The target is a maximum zone-centre phonon frequency without LO shift of 185.70 cm⁻¹, within 6.00 cm⁻¹, among 11 crystals that contain tellurium. Each candidate is calculated in turn with PET-OMAD-S, using UPET 0.3.1. For every candidate the mean atomic mass is already available:

\begin{tabular}{lrr}
\hline
candidate & structure & mean atomic mass (u) \\
\hline
Ga4Te3Se3 & C2 & 90 \\
Ba2ZnTeO6 & Fm-3m & 56 \\
Mg2AlAuTe4 & I-42m & 98 \\
PtPbTeSe & P4/mmm & 152 \\
MgTe & R3m & 76 \\
NaTlSb2Te4 & C2/m & 123 \\
Hg6Te2SeS3 & P3m1 & 136 \\
MgCdTe2 & R3m & 98 \\
MgZnCdTe3 & P3m1 & 97 \\
Pt2IrTe6 & C2/m & 150 \\
Zn3CdTeS3 & P3m1 & 67 \\
\hline
\end{tabular}

Among crystals that contain tellurium, a higher mean atomic mass has mostly gone with a lower maximum zone-centre phonon frequency without LO shift in earlier results, and the search uses this to choose.

PtPbTeSe comes first. Its maximum zone-centre phonon frequency without LO shift is 172.61 cm⁻¹. With the result too low, Pt2IrTe6 is chosen for its lower mean atomic mass of 150 u. It returns 179.57 cm⁻¹. The value is below the target. A candidate with a lower mean atomic mass, Hg6Te2SeS3 at 136 u, gives 261.83 cm⁻¹. For a target of 185.70 cm⁻¹, the results and the search rule narrow the mean atomic mass to the range from 136 u to 150 u. No remaining candidate lies in that range. The nearest value found belongs to Pt2IrTe6: 179.57 cm⁻¹.